The search covers 11 crystals of two elements. The goal is a maximum zone-centre phonon frequency without LO shift of 310 cm⁻¹, within 10 cm⁻¹. Each candidate is calculated in turn with r2SCAN in VASP 6.6.1.

For each candidate, the mean nearest-neighbour distance is already known from earlier calculations. The values follow.

| candidate | mean nearest-neighbour distance (Å) |
|---|---|
| Hf2Pd (I4/mmm) | 2.869 |
| CoMo (Pmma) | 2.572 |
| TaAl (Cmmm) | 2.816 |
| GaFe3 (Cu3Au type) | 2.574 |
| Rb2O (antifluorite) | 2.927 |
| HgSe (P3_221) | 2.516 |
| RhIr (P4/mmm) | 2.704 |
| MoP2 (Cmc2_1) | 2.263 |
| ZrMo2 (cubic Laves) | 2.842 |
| BiO2 (C2/c) | 2.114 |
| LuIr (CsCl type) | 2.895 |

In crystals of two elements, mean nearest-neighbour distance and maximum zone-centre phonon frequency without LO shift mostly move in opposite directions, according to earlier results. So a larger mean nearest-neighbour distance points to a lower maximum zone-centre phonon frequency without LO shift. This guides the choice. The search starts with BiO2, whose maximum zone-centre phonon frequency without LO shift is 662 cm⁻¹. The value is too high. So the next pick is RhIr, whose mean nearest-neighbour distance is larger, at 2.704 Å. It gives 213 cm⁻¹. Joining the last two results with a straight line gives a target mean nearest-neighbour distance of about 2.577 Å. Next is GaFe3, the closest left at 2.574 Å. It gives 306 cm⁻¹. This crystal matches the target. The search ends after three runs.